The band gap of Si4SnC5 (P3m1) is to be brought to 0.84 eV, within 0.02 eV, by choosing the biaxial strain in the (0001) plane. The calculations use GPAW with PBEsol. Calculations can be done at -0.75, 0, +0.75 and +1.5 % and at no other setting.

Starting at +1.5 %, the result is 0.89 eV.

A value that is too high at the outermost setting leaves a single direction open. The search therefore continues with +0.75 % and obtains 0.81 eV. The neighbouring settings +0.75 % and +1.5 % give results on either side of 0.84 eV, but neither lies within the tolerance. The closer of the two is +0.75 %, with 0.81 eV. A straight line between the two results reaches 0.84 eV at about +1.03 %.